The question is at which strain along [110] under uniaxial stress the mean nearest-neighbour distance of TiVO4 (P-42_1m) reaches 1.9482 Å, within 0.0008 Å. Calculations with PET-OMat-S in UPET 0.3.1 answer it. Runs are available only at -1, 0, +1 and +2 %.

The first run, at 0 %, gives 1.9374 Å. The last result was too low. The next setting was chosen on the side indicated by a known effect. That effect is that stretching a crystal usually moves its atoms apart. With +2 %, the value is 1.9487 Å. The target of 1.9482 Å is reached within the tolerance. The search ends here after two runs. The runs, interpolated, reach exactly 1.9482 Å at about +1.91 %.